## A crystal with the wanted volume per atom among crystals of space group P-6m2 that contain tellurium

Goal: find which of 12 crystals of space group P-6m2 that contain tellurium has a volume per atom of 36.1 Å³, within 0.6 Å³. We calculate the volume per atom one candidate at a time with LDA in CP2K. The table below gives the mean atomic mass, known in advance, for each candidate.

| candidate | mean atomic mass (u) |
|---|---|
| YSbTe4 | 120.18 |
| GaTlTeSe | 120.17 |
| ZrTeSe | 99.27 |
| ZnSnTe2 | 109.82 |
| ZnPbTe2 | 131.94 |
| ZrMoTe4 | 116.26 |
| Mo2TeS3 | 69.28 |
| InTe | 121.21 |
| LaSbTe4 | 128.51 |
| TiMoTe2S2 | 77.19 |
| MoSnTe2S2 | 89.00 |
| Na6TeC | 34.69 |

Among crystals of space group P-6m2 that contain tellurium, a higher mean atomic mass mostly goes with a larger volume per atom, according to earlier results. The search uses this to pick candidates.

1. We start with YSbTe4 and get 31.6 Å³.
2. That is too low, so we move to a crystal with a higher mean atomic mass: ZnPbTe2, at 131.94 u. It gives 36.6 Å³.

This crystal is the one the search looks for, so it stops here.